The question is which of 11 crystals that contain magnesium has a band gap of 2.84 eV, within 0.10 eV. I answer it by calculating the candidates one after another with r2SCAN0 in VASP. The starting point was a set of structures relaxed earlier with PBEsol. The following table lists the known mean atomic mass for each candidate.

```
candidate          mean atomic mass (u)
MgS (wurtzite)                     28.2
Mg5SeS4 (R3m)                      32.9
Mg3CdF8 (Pmmm)                     28.1
MgCd3O4 (P-43m)                    53.2
KMgAs (P4/nmm)                     46.1
MgZn2CdO4 (Amm2)                   41.4
MgCdGeSnO6 (R3)                    42.4
Mg2ZnCdSe4 (R-3m)                  67.8
RbMg4ScAs4 (P2/m)                  52.7
CaMg3H8 (Immm)                     10.1
MgZnTe2 (P-4m2)                    86.2
```

I used a trend from earlier results for crystals that contain magnesium. Those with a higher mean atomic mass mostly have a smaller band gap.

1. Starting with MgS, I get 5.64 eV for the band gap.
2. Above target, so the next candidate is MgCd3O4, with a higher mean atomic mass of 53.2 u. It gives 2.81 eV.

This crystal meets the target of 2.84 eV, and I stopped the search here.